Target: band gap = 1.2 eV ± 0.1 eV. Candidates: 10 crystals that contain selenium. Method: WC in FLEUR MaX-R8.1, one candidate per run. All calculations use structures previously relaxed with r2SCAN. The mean atomic mass of each candidate is already known and is listed below.

```
candidate    structure  mean atomic mass (u)
Cd3TeSe2          P3m1                 103.8
CdHgTeSe           R3m                 129.9
TeSeO6             R-3                  37.8
Sr2CaSe3         P-3m1                  75.4
InAuSe2          P-4m2                 117.4
InAuSe2            R3m                 117.4
Ge5Te3Se2         R-3m                  90.4
ZnSe       zinc blende                  72.2
GaInSe2         I4/mcm                  85.6
Mg2SeS           I-42d                  39.9
```

In earlier results for crystals that contain selenium, the band gap mostly falls as the mean atomic mass rises: a higher mean atomic mass goes with a smaller band gap. The candidates are chosen accordingly.

Calculation begins with GaInSe2, which gives 0.0 eV.

Since the value lies below the target, Mg2SeS is chosen for its lower mean atomic mass of 39.9 u. It yields 2.8 eV.

A straight line through the last two results puts the target at a mean atomic mass of about 66.0 u. Of the crystals left, ZnSe comes nearest, with 72.2 u, and gives 1.1 eV.

This is the crystal sought. The search is complete after three runs.